To find a formation energy of −0.2693 eV/atom, within 0.0200 eV/atom, among 11 crystals that contain vanadium, we calculate the formation energy of single candidates in turn, with PBE in GPAW.

Earlier calculations have already provided the mean nearest-neighbour distance for all candidates. They are collected in the following table.

```
candidate,mean nearest-neighbour distance (Å)
HfV2C3 (C2/m),2.128
TiVSi4 (P2/c),2.493
VRu4Ge (P-6),2.443
VMo3Si4Ge4 (Imm2),2.627
TaVN (P4/nmm),2.137
V6Cu2CO (P4/mmm),2.125
V2NiS4 (C2/m),2.333
TaNbV3Mn (R3m),2.614
TaNb2VC2 (Cm),2.124
HfTaVC3 (P-3m1),2.197
TaVRu2 (P4/mmm),2.631
```

A useful guide comes from earlier results for crystals that contain vanadium. Those with a larger mean nearest-neighbour distance mostly have a higher formation energy, so we pick candidates with this in mind.

Starting with TaNb2VC2, we obtain −0.5351 eV/atom. Too low, then, and so the next candidate should have a larger mean nearest-neighbour distance. We take V2NiS4 (2.333 Å) and find −0.8108 eV/atom. The result for V2NiS4 moved away from the target, against the rule of thumb, so the mean nearest-neighbour distance is not all that counts. We continue the search. Since we are below the target, we choose a crystal with a larger mean nearest-neighbour distance. TaVRu2, at 2.631 Å, gives −0.2670 eV/atom. This is the crystal we were looking for, and the search ends here after three runs.